To find out at which biaxial strain in the (0001) plane the band gap of AlGa2InO6 (R3) equals 2.88 eV to within 0.01 eV, a series of PBEsol calculations was run in Quantum ESPRESSO. Only the settings -4.5, -3, -1.5 and 0 % were available for the runs.

Starting at 0 %, the calculation returns 2.63 eV. A value below the target was obtained in the first run, which used a setting at one end of the range. The search is therefore continued on the one remaining side, with −3 %. The result is 2.88 eV. Since this result lies within the tolerance, the search was complete after two runs.